Screening crystals that contain yttrium to match a target band gap

In this example we had 13 crystals that contain yttrium and wanted to find one with a band gap of 1.38 eV, within 0.10 eV. We calculated the band gap with PBEsol in VASP, one candidate at a time.

Before starting, we collected the known mean atomic mass of each candidate in a table.

```
candidate	structure	mean atomic mass (u)
Y3AlInN5	Cm	47.86
YScGaAu	P4_2/mmc	100.14
Y4AlGaIn4N10	Pm	52.58
Y2TeSe	R-3m	96.10
Y3Al5N8	Cm	32.11
YSb	NiAs type	105.33
LiYZnP2	Pmmm	44.63
LuYGa2O6	Imm2	49.93
Y5ScTa2O14	C2/m	48.88
Na3LuY2S6	C2/m	51.18
La2YAlO6	R-3	48.97
YTaW4	F-43m	167.54
YBi	rock salt	148.94
```

Our choice was guided by earlier results for crystals that contain yttrium. In those, a higher mean atomic mass had mostly come with a smaller band gap. We began with La2YAlO6 and obtained a band gap of 4.34 eV. We were above the target. Following the rule of thumb, we tried YBi, whose mean atomic mass of 148.94 u is higher. The result was 0.00 eV. Using a linear estimate from the last two results, we expected the target at a mean atomic mass of about 117.15 u. Among the remaining candidates, YSb was nearest, at 105.33 u. It gave 0.00 eV. We were below the target. Following the rule of thumb, we tried Y4AlGaIn4N10, whose mean atomic mass of 52.58 u is lower. The result was 1.42 eV. That was close enough, and we had found the crystal we were after.